Finding the pressure that gives Zr2Ni (I4/mcm) a target mean nearest-neighbour distance

Runs with PBEsol in VASP are used to find the pressure at which the mean nearest-neighbour distance of Zr2Ni (I4/mcm) equals 2.6758 Å within 0.0010 Å. Calculations are available only at the following settings: 0, 1.5, 3 and 4.5 GPa.

The search begins at 4.5 GPa, with a result of 2.6464 Å. The value so far is too low. Since pressure usually brings the atoms closer together, the next run moves to 3 GPa, which gives 2.6557 Å. From the last two runs, a linear estimate gives about -0.2 GPa. The closest available setting, 0 GPa, yields 2.6757 Å. The search is complete, since the result now meets the target of 2.6758 Å within the tolerance. It used three runs.